### Crystals of space group R-3m screened by Sommerfeld coefficient

Here the question is which of 10 crystals of space group R-3m reaches a Sommerfeld coefficient of 5.013 mJ/(K²·mol of atoms), give or take 0.400 mJ/(K²·mol of atoms). The Sommerfeld coefficient is computed for one candidate at a time, with PBEsol+DMFT in w2dynamics 1.1.5 on the bands of Quantum ESPRESSO 7.5. The structures were not relaxed with the method used for these calculations. They come from an earlier relaxation with PBEsol. The calculations assume a paramagnet at 600 K.

For each candidate, the quasiparticle mass enhancement is available from earlier calculations:

| candidate | mass enhancement |
|---|---|
| Nb2AlN | 1.115 |
| AlGaFe3 | 2.991 |
| AgRu | 1.460 |
| CoNi | 2.249 |
| Ti2AlN | 1.187 |
| NiAu | 3.114 |
| CoW | 1.515 |
| TiNb2Co4Ag | 1.641 |
| Al2Mo5 | 1.112 |
| Ni5Cu3 | 2.133 |

The choice is guided by earlier results for crystals of space group R-3m, in which a larger quasiparticle mass enhancement mostly goes with a larger Sommerfeld coefficient.

1. The first candidate is Nb2AlN, and its Sommerfeld coefficient comes out as 1.705 mJ/(K²·mol of atoms).
2. This is too low, so we move to a crystal with a larger quasiparticle mass enhancement: TiNb2Co4Ag, with 1.641. It gives 4.785 mJ/(K²·mol of atoms).

This meets the target: TiNb2Co4Ag has 4.785 mJ/(K²·mol of atoms), found in two runs.